Using r2SCAN in the unnamed code, we look for the share of P replaced by C at which the distance to the site's neighbours of WP2 (Cmc2_1) equals 1.8776 Å to within 0.0030 Å. Only the settings 0, 4.17, 6.25 and 12.5 % can be computed, and the search is restricted to these values.

We start at 0 % and obtain 2.1580 Å.

Because the first run already sat at the end of the range and came out too high, every remaining setting lies on one side of it. We therefore continued with 4.17 % and obtained 1.8791 Å.

That is close enough to the target of 1.8776 Å, and the search stops after two runs.